Calculations with rev-vdW-DF2 in VASP 6.6.1 seek the biaxial strain in the (001) plane at which the effective hole mass of WMo3Se4S4 (Pm) equals 1.01 mₑ, within 0.02 mₑ. Runs can be made at -2, -1, 0, +1 and +2 % only.

The first run, at -2 %, gives 1.13 mₑ. A result that is too high at an extreme setting leaves settings on one side only. The search therefore continued with -1 %. This run gave 1.01 mₑ. This is within the tolerance, and the search ended.